Search over strain along [001] under uniaxial stress for a chosen minimum direct gap of YGaIn2N4 (Pm)

PBEsol calculations in Quantum ESPRESSO are used to find the strain along [001] under uniaxial stress at which YGaIn2N4 (Pm) has a minimum direct gap of 0.77 eV, to within 0.01 eV. The available settings are -2, -1, 0, +1 and +2 %, and no runs can be made at other values.

Run 1 at 0 % yields 0.74 eV. The value is below the target, and the direction is not yet known. Second run at +1 % gives 0.70 eV. On a straight line through the last two runs, the target falls at about -0.8 %. The run at -1 %, closest to that, gives 0.77 eV. That is near enough to 0.77 eV, so the search ends after three runs.